**Matching a set formation energy within a group of crystals that contain rhenium**

Which of 12 crystals that contain rhenium has a formation energy of -2.34 eV/atom, within 0.10 eV/atom? The formation energy is calculated for one candidate at a time, with PBEsol in SIESTA 5.4.2.

Earlier calculations give the volume per atom of each candidate. The table below lists them.

| candidate | structure | volume per atom (Å³) |
|---|---|---|
| ReW2MoO12 | P4mm | 13.7 |
| Cd2ReC2 | Imm2 | 18.5 |
| ReSeO6 | P6/mmm | 14.7 |
| Sr2CdReO6 | Fm-3m | 13.8 |
| Re3MoO12 | P4/mmm | 13.3 |
| ReMoO6 | P6/mmm | 14.7 |
| Re2MoSeO12 | P4mm | 14.2 |
| Sr2ZnReO6 | Fm-3m | 12.4 |
| GaPt2Re | Heusler | 15.1 |
| CsReO4 | I4_1/amd | 20.7 |
| TaRe2WP4 | Amm2 | 14.4 |
| Ba2ZnReO6 | Fm-3m | 13.2 |

Among crystals that contain rhenium, a larger volume per atom mostly goes with a higher formation energy, according to earlier results. The search made use of this.

1. The search begins with Sr2CdReO6, which gives -2.23 eV/atom.
2. This exceeds the target. ReW2MoO12 is chosen next, since its volume per atom of 13.7 Å³ is smaller. The result is -2.06 eV/atom.
3. The result for ReW2MoO12 goes against the rule of thumb. It lies further from the target. Factors other than the volume per atom matter as well. The search goes on. Since that's too high, we look for a smaller volume per atom. For Ba2ZnReO6 the volume per atom is 13.2 Å³, and the result is -2.41 eV/atom.

This crystal is therefore the one sought.